The task is to find, among 13 crystals that contain aluminium, one whose effective electron mass is 0.190 mₑ within 0.020 mₑ. Candidates are calculated one by one with r2SCAN, using GPAW 26.7.0. The structures used here are those obtained from a preceding relaxation with PBE.

Values of the band gap, known from earlier calculations, are available for all candidates and are gathered below.

```
candidate    structure  band gap (eV)
K2ZrAl2O6         R-3m            3.4
AlGa2As2P        I-4m2            1.6
Al2GaBAs4           Pm            0.7
AlBi3O6             R3            2.7
Al5InN6             R3            3.4
Al2GaB3P3N3       P31m            1.3
AlGaInN3            Cc            2.0
GaAlP2           P-4m2            1.9
Al3In3As4P2       C222            1.3
YScAlN3           P3m1            0.8
Al7InAs3P5          Cm            1.8
Al8Sb3As5           Cm            1.1
AlGaSbAs          P3m1            0.6
```

In the search that follows, one guide is the trend seen earlier for crystals that contain aluminium: where the band gap is larger, the effective electron mass is mostly larger as well. We begin with Al5InN6, which gives 0.282 mₑ. The result lies above the target. The next candidate therefore has a smaller band gap, namely AlBi3O6 at 2.7 eV, and gives 1.413 mₑ. The result for AlBi3O6 moved away from the target, against the rule of thumb, so the band gap is evidently not all that counts. The search therefore continues. Since the value exceeds the target, the search moves to AlGaSbAs, whose band gap of 0.6 eV is smaller. Its result is 0.128 mₑ. The linear estimate from the last two results is a band gap of about 0.7 eV. Closest to this among those left is Al2GaBAs4 at 0.7 eV, giving 0.196 mₑ. The crystal sought is therefore this one, found within the tolerance of the target after four runs.